Which crystal, of 8 crystals with the cubic Laves structure that contain nickel, reaches a bulk modulus of 144.3 GPa, within 4.0 GPa? Candidates are calculated singly with PBEsol in VASP.

Below is the formation energy for each candidate, as found in earlier calculations.

| candidate | formation energy (eV/atom) |
|---|---|
| HfNi2 | -0.507 |
| TiNi2 | -0.379 |
| ScNi2 | -0.534 |
| CaNi2 | -0.179 |
| ThNi2 | -0.368 |
| YNi2 | -0.439 |
| NaNi2 | 0.314 |
| LuNi2 | -0.504 |

For crystals with the cubic Laves structure that contain nickel, earlier results link a higher formation energy to a lower bulk modulus in most cases, which helps pick the next candidate.

1. Starting with TiNi2 gives 202.2 GPa.
2. That is too high, so the next candidate has a higher formation energy: CaNi2, at -0.179 eV/atom. It gives 103.9 GPa.
3. Too low. Next comes ThNi2, with a lower formation energy of -0.368 eV/atom. Result: 145.3 GPa.

This crystal meets the target of 144.3 GPa, and the search ends after three runs.